The question here is simple: which biaxial strain in the (110) plane gives VAlFe2 (Heusler) a volume per atom of 11.90 Å³, to within 0.03 Å³? We answer it step by step with PBE calculations in VASP. We are limited to a fixed set of settings here, namely -2, -1, 0, +1 and +2 %, so no other values can be chosen.

Starting at 0 %, we obtain 11.58 Å³. So far the value is too low. Since stretching a crystal usually gives it more volume, the next setting to try is +1 %, which gives 11.74 Å³.

If we draw a straight line through the last two results, it meets the target at roughly +2.0 %. We therefore run at +2 %, the closest available setting, and get 11.90 Å³. This lies within the tolerance, so the search is finished after three runs.